## Finding the strain along [001] under uniaxial stress that gives SiO2 (rutile) a target band gap

Target: a band gap of 4.65 eV ± 0.04 eV for SiO2 (rutile). The setting varied is strain along [001] under uniaxial stress, and each run is a PBE calculation in FLEUR. The available settings are limited to -3, -1.5, 0, +1.5 and +3 %.

A first calculation at 0 % returns 5.04 eV. Being too high, the first result leaves the direction open. A second run at +1.5 % returns 4.84 eV.

On a straight-line estimate the target falls at about +2.9 %, so the next run is at the nearest setting, +3 %. It gives 4.65 eV. This meets the target within the tolerance, and the search finished after three runs.